The question is which biaxial strain in the (0001) plane brings the density of ZrSnSeS3 (P3m1) to 4.718 g/cm³, within 0.010 g/cm³. It is answered with MACE-MPA-0+D3(BJ) in MACE. The data set covers -3.6, -2.4, -1.2 and 0 % and no other settings.

We start at 0 %. This gives 4.625 g/cm³.
Because stretching a crystal usually lowers its density, a value that is too low calls for a move to -1.2 %. The run with -1.2 % gives 4.716 g/cm³.
This is close enough to 4.718 g/cm³. The search is complete.